# Screen of crystals of space group R-3m that contain carbon by Fermi velocity

Among 8 crystals of space group R-3m that contain carbon, one with a Fermi velocity within 0.1 ×10⁵ m/s of 5.0 ×10⁵ m/s is sought. Calculations with LDA in GPAW 26.7.0 are run for one candidate at a time. For the crystal structures, a prior relaxation with r2SCAN was used. The mean atomic mass is already known for every candidate and is listed below.

```
candidate  mean atomic mass (u)
WMoC2                      76.0
LiMoC2                     31.7
TiCrC2                     31.0
TiMoC2                     42.0
TiVC2                      30.7
TiNbC2                     41.2
VMoC2                      42.7
HfTaC2                     95.9
```

For crystals of space group R-3m that contain carbon, earlier results suggest that the Fermi velocity is mostly higher where the mean atomic mass is higher. Candidates are chosen with this in mind.

Starting with WMoC2, the calculation gives 6.1 ×10⁵ m/s.

Too high. The search turns to VMoC2, whose mean atomic mass of 42.7 u is lower, and finds 5.1 ×10⁵ m/s.

With this result, the search has found its crystal.